The aim is a density of 5.127 g/cm³ for CoNiSi4 (C2/m), within 0.010 g/cm³, and the setting to vary is the biaxial strain in the (010) plane. Each run is a PET-OMAD-S calculation in UPET. Runs are possible at -4.5, -3, -1.5 and 0 %, and at no other settings.

To start, I take 0 % and get 5.027 g/cm³.

The value so far is too low. Since stretching a crystal usually lowers its density, I move to -3 %, which gives 5.221 g/cm³.

The linear estimate from the last two runs is about -1.5 %. The nearest setting I can use is -1.5 %, and there I obtain 5.121 g/cm³.

This is close enough to the target of 5.127 g/cm³, and the search ends after three runs.